Calculations with r2SCAN in the unnamed code, done one candidate at a time, were used to find which of 11 crystals of space group R-3 has a mean nearest-neighbour distance of 2.048 Å, within 0.030 Å. For guidance, the known mean atomic mass of every candidate is listed below.

| candidate | mean atomic mass (u) |
|---|---|
| CdGeO3 | 47 |
| Hf3Au4 | 189 |
| ZrNiO3 | 40 |
| C | 12 |
| NiAu5Sn6 | 146 |
| La2ScInO6 | 53 |
| Ba2SrRuO6 | 56 |
| ZnSnO3 | 46 |
| La2InFeO6 | 54 |
| Si | 28 |
| Ga2S3 | 47 |

In crystals of space group R-3, the mean atomic mass and mean nearest-neighbour distance have mostly moved together in earlier results: a higher mean atomic mass, a larger mean nearest-neighbour distance. That is used to pick the next candidate.

I started with Hf3Au4. Result: 2.778 Å. The result is too high. Ba2SrRuO6, whose mean atomic mass is 56 u and so lower, gives 2.129 Å. A straight line through the last two results puts the target at a mean atomic mass of about 39 u. The closest remaining candidate is ZrNiO3 (40 u), which gives 2.039 Å. That is close enough to 2.048 Å to be within the tolerance, so this crystal is the one sought.